## CdTe (zinc blende) and shear strain between [001] and [110]: a step-by-step search for a wanted minimum direct gap

Here we search for the shear strain between [001] and [110] that brings the minimum direct gap of CdTe (zinc blende) to 0.781 eV, to within 0.005 eV. Each trial is a calculation with MS-B86bl in VASP 6.6.1. Only 0, +1.5, +3 and +4.5 % are available as settings for the runs, and any answer must be chosen from among them.

To get started, we calculate at 0 % and obtain 0.855 eV. Since the first run sat at the edge of the available settings and its value was too high, all remaining candidates lie on one side. Of these, +1.5 % comes next, and it gives 0.819 eV. A linear estimate from the last two runs points to roughly +3.1 %. The nearest setting we can use is +3 %, which gives 0.783 eV. This is close enough to 0.781 eV to count as a match, so no further runs are needed. In total we made three runs.